We look for the biaxial strain in the (0001) plane at which MgZnGe2O6 (R3) has a density of 5.445 g/cm³. A deviation of up to 0.020 g/cm³ is accepted. The calculations use rigid-ion Morse in LAMMPS. The available settings are limited to -2, -1, 0, +1 and +2 %.

A first calculation at 0 % yields 5.593 g/cm³. The current value is too high. From physics, stretching a crystal usually lowers its density. The search therefore moves to +2 %. This run gives 5.436 g/cm³.

The result falls inside the tolerance. The search is complete. An interpolation between the runs puts exactly 5.445 g/cm³ at about +1.89 %.